I looked for the shear strain between [010] and [001] that gives Al4SbP3 (Cm) a band gap of 1.24 eV, allowing 0.01 eV either way. The calculations use LAK in VASP 6.6.1. The available runs cover 0, +1.2, +2.4 and +3.6 % and nothing in between.

My first calculation is at +3.6 %. It gives 1.18 eV.

My first run used a setting at one end of the available range, and the value came out too low. That left only the settings on one side. I ran +2.4 % next, and it gave 1.24 eV. This result meets the target within the tolerance, and two runs were enough.